### Selecting among crystals of space group P6_3/mmc that contain sulfur by formation energy

The aim is a crystal among 11 crystals of space group P6_3/mmc that contain sulfur whose formation energy is -0.681 eV/atom, within 0.030 eV/atom. The formation energy is obtained with PBE in SIESTA 5.4.2 for one candidate after another. Earlier calculations provide the volume per atom of all candidates. They are listed here.

```
candidate  volume per atom (Å³)
TaSnS2                     21.4
BaTiS3                     23.2
LiCuS                      15.1
BaTaS3                     23.9
NaLiS                      18.1
TaInS2                     21.7
TaPbS2                     22.4
LiTaS2                     18.9
RbLiS                      25.8
KLiS                       23.4
CsLiS                      28.5
```

Earlier results for crystals of space group P6_3/mmc that contain sulfur show that those with a larger volume per atom mostly have a lower formation energy. This trend guided the choice of candidates. The search starts with RbLiS, which gives -1.254 eV/atom. Too low, so the search moves to a smaller volume per atom. NaLiS, with 18.1 Å³, gives -1.221 eV/atom. The target lies above this value, so LiCuS, at a smaller volume per atom of 15.1 Å³, is calculated next: -0.686 eV/atom. The crystal matches the target of -0.681 eV/atom. The search ends after three runs.